Data for Ga2In2SbAs3 (R3m): transverse strain against strain along [0001] under uniaxial stress

At which strain along [0001] under uniaxial stress does the transverse strain of Ga2In2SbAs3 (R3m) reach -0.329 %, within 0.040 %? This is determined by calculations with PBEsol in Quantum ESPRESSO. No settings other than -1.5, -0.75, +0.75 and +1.5 % were considered in the calculations.

The search is started at +0.75 %, where -0.187 % is obtained. The next run used +1.5 %, which gave -0.349 %. This setting was chosen on the side indicated by physics, since a crystal that is stretched in one direction usually shrinks across it and the preceding value was too high. The deviation from the target is within the tolerance. The search was therefore closed. Interpolation between the runs places the exact value of -0.329 % at about +1.407 %.